### Finding a crystal with a given density among crystals of three elements

The search runs over 14 crystals of three elements. The target density is 4.22 g/cm³, within 0.30 g/cm³. One candidate at a time gets a PET-MAD-S 1.6+D3(BJ) calculation in UPET.

The mean atomic mass is available for all candidates. Here are the values:

| candidate | mean atomic mass (u) |
|---|---|
| Mo2TeS3 (Imm2) | 69.28 |
| ZnH2O2 (P-3m1) | 19.88 |
| In2TeSe (R3m) | 109.05 |
| Ga4Te3Se (P-3m1) | 92.58 |
| AlBN2 (Cm) | 16.45 |
| GaInN2 (P3m1) | 53.14 |
| ScAl2N3 (P-3m1) | 23.49 |
| LaLuO3 (Pnma) | 72.38 |
| AuSbS3 (C2/c) | 82.98 |
| SiPCl (Cc) | 31.50 |
| HfPtGe (half-Heusler) | 148.73 |
| H4C8N (P-1) | 8.78 |
| Sr2CaF6 (P-3m1) | 36.59 |
| LiAgH2 (Pmn2_1) | 29.21 |

Here is a rule of thumb for crystals of three elements. When the mean atomic mass is higher, the density is mostly higher, too. Earlier results support this, and we use it to choose. We start with LiAgH2. The result is 4.68 g/cm³. Too high. We move to ZnH2O2, whose mean atomic mass is lower at 19.88 u. That gives 4.18 g/cm³. This meets 4.22 g/cm³ within the tolerance. So the search has found its crystal.